Target: a bulk modulus of 135.2 GPa, within 5.0 GPa, among 12 crystals with the rock-salt structure. Calculations are MACE-MPA-0 in MACE, one candidate per run.

Earlier calculations give the following mean nearest-neighbour distances for the candidates:

| candidate | mean nearest-neighbour distance (Å) |
|---|---|
| InP | 2.7633 |
| GaP | 2.5624 |
| HgS | 2.7965 |
| AlP | 2.5326 |
| RbH | 2.9955 |
| CeS | 2.8486 |
| SnSe | 3.0229 |
| PtSi | 2.5218 |
| NbC | 2.2511 |
| LaSe | 3.0504 |
| CeO | 2.4926 |
| GdS | 2.8100 |

For crystals with the rock-salt structure, earlier results suggest that when the mean nearest-neighbour distance is larger, the bulk modulus is mostly lower. That guides my next pick. Candidate 1 is GdS. Result: 78.3 GPa. Too low. I moved to GaP, whose mean nearest-neighbour distance is smaller (2.5624 Å), and got 91.6 GPa. Below target. Next candidate: CeO, mean nearest-neighbour distance 2.4926 Å, which is smaller. It gives 183.1 GPa. By a straight line through the last two points, the target lies at a mean nearest-neighbour distance of about 2.5291 Å. Of the candidates left, AlP is closest with 2.5326 Å. It gives 96.4 GPa. That is too low, so next is a crystal with a smaller mean nearest-neighbour distance: PtSi, at 2.5218 Å. It gives 132.2 GPa. Close enough to 135.2 GPa. This is the one.